At which biaxial strain in the (0001) plane does the band gap of CdAs2O6 (P-31m) reach 3.8 eV, within 0.1 eV? Calculations with HSE06+D3(BJ) in VASP are used to answer this. For the structures themselves, a prior relaxation with PBEsol was used. Calculations are available at 0, +1, +2 and +3 % and at no other settings.

We begin at 0 %, where the calculation yields 4.0 eV. The first run was placed at one end of the range of settings, and its result came out too high. Only settings on one side are left to try, so the search moves to +1 %, which gives 3.8 eV. Here the result agrees with the target of 3.8 eV to within the tolerance, and the search closes after two runs.